# A screen of crystals that contain silicon for a chosen minimum direct gap

This search looks among 14 crystals that contain silicon for one whose minimum direct gap equals 5.6 eV, within 0.2 eV. Candidates are calculated one after the other with vdW-DF-cx in SIESTA 5.4.2. Before the search begins, the formation energy of each candidate is taken from earlier calculations and listed in the table that follows.

| candidate | structure | formation energy (eV/atom) |
|---|---|---|
| HfSiC2 | P6_3mc | -0.066 |
| ZrSiC2 | R3m | -0.019 |
| ZrPtSi | half-Heusler | -1.026 |
| SiO2 | P6_222 | -2.672 |
| LuScSi2O7 | C2 | -3.290 |
| SiSnC2 | P-4m2 | 0.376 |
| TiSiC2 | P6_3mc | -0.124 |
| SiGeO4 | Cmmm | -2.213 |
| HfSiC2 | R3m | -0.065 |
| Si3N4 | Fd-3m | -1.304 |
| CaSiF6 | Fm-3m | -3.477 |
| HfNiSi | half-Heusler | -0.821 |
| Ca3SiSe | P3m1 | -0.934 |
| NaSi | C2/c | -0.022 |

Among crystals that contain silicon, a higher formation energy has mostly gone with a smaller minimum direct gap in earlier results. This trend guides the choice of candidates.

The search begins with ZrSiC2, which gives 1.0 eV.

Since the value is too low, a candidate with a lower formation energy is chosen next. This is SiO2, whose formation energy is -2.672 eV/atom, and its result is 5.7 eV.

That meets the target of 5.6 eV within the tolerance, and the search stops after two runs.